**Screening films that contain vanadium for a target density of states near the Fermi level**

I want to find, among 11 films that contain vanadium, one with a density of states near the Fermi level of 0.557 states/eV per atom, within 0.030 states/eV per atom. I compute the candidates one after another with PBEsol in the unnamed plane-wave code. Earlier calculations give the following mean nearest-neighbour distance for the candidates.

| candidate | crystal structure | film | mean nearest-neighbour distance (Å) |
|---|---|---|---|
| TaNb2VRu4(010) | – | 12 Å, V at the surface | 2.556 |
| VB2(10-11) | P6/mmm | 11.7 Å | 1.879 |
| VIr3(311) | Cu3Au type | 6.9 Å | 2.526 |
| V2SO3(100) | – | 9 Å, S at the surface | 1.902 |
| VWN2(100) | Imm2 | 5.6 Å | 2.009 |
| V7W2(111) | – | 8 Å, W at the surface | 2.440 |
| Ta2VC3(010) | Immm | 8.7 Å | 2.076 |
| HfVN2(11-20) | P-6m2 | 3.6 Å | 1.975 |
| TaVC2(110) | P4/mmm | 8.6 Å | 2.059 |
| V2N3(10-10) | P-3m1 | 9.6 Å | 1.698 |
| V8Au(101) | I4/mmm | 5.8 Å | 2.414 |

Earlier results for films that contain vanadium show that those with a larger mean nearest-neighbour distance mostly have a higher density of states near the Fermi level. I use this to guide the choice of the next candidate. The first candidate is V8Au(101), which gives 1.653 states/eV per atom. Too high. The next candidate has a smaller mean nearest-neighbour distance: V2N3(10-10) (1.698 Å). The result is 0.396 states/eV per atom. The linear estimate points to a mean nearest-neighbour distance of about 1.790 Å. I take VB2(10-11), whose mean nearest-neighbour distance of 1.879 Å is nearest among the remaining ones, and get 0.354 states/eV per atom. The result for VB2(10-11) went against the expected direction, so the mean nearest-neighbour distance is not all that matters. I carry on with the search. Since the result falls short of the target, I choose VWN2(100), with a larger mean nearest-neighbour distance of 2.009 Å. It yields 0.698 states/eV per atom. Drawing a straight line through the last two results gives a mean nearest-neighbour distance of about 1.956 Å for the target. Of those left, HfVN2(11-20) is closest, at 1.975 Å. The result is 0.583 states/eV per atom. HfVN2(11-20) meets the target of 0.557 states/eV per atom with 0.583 states/eV per atom. The search took five runs.